We seek the biaxial strain in the (0001) plane at which InAlN2 (P3m1) has a strain normal to the plane of 0.94 %. A deviation of 0.09 % is accepted. The strain normal to the plane is calculated with PBEsol, using Quantum ESPRESSO. The choice of setting is limited. A run can be made at -1.6, -0.8, +0.8 and +1.6 % only.

The search starts at +0.8 %, which gives -0.47 %. The current value is too low. We recall that a crystal that is stretched in a plane usually gets thinner across it. This points to -0.8 % as the next setting, and the calculation gives 0.46 %. A straight line through the last two runs reaches the target at about -1.63 %. The nearest available setting is -1.6 %. It gives 0.91 %. With 0.91 % at -1.6 %, the target is met. The search is finished after three runs.

The following table summarises the runs. The order is that in which they were carried out.

| strain (%) | normal strain (%) |
|---|---|
| 0.8 | -0.47 |
| -0.8 | 0.46 |
| -1.6 | 0.91 |